Target: a mean nearest-neighbour distance of 2.2825 Å ± 0.0009 Å for CdCu2SiSe2S2 (Fmm2). Runs with HSE06 in the unnamed code vary the pressure until the target is met. Runs are possible only at 0, 0.5, 1 and 2 GPa.

The first try uses 0.5 GPa and yields 2.2780 Å. Because pressure usually brings the atoms closer together, a value that is too low calls for a step toward 0 GPa. That run yields 2.2826 Å. That is within the tolerance. The search ends after two runs.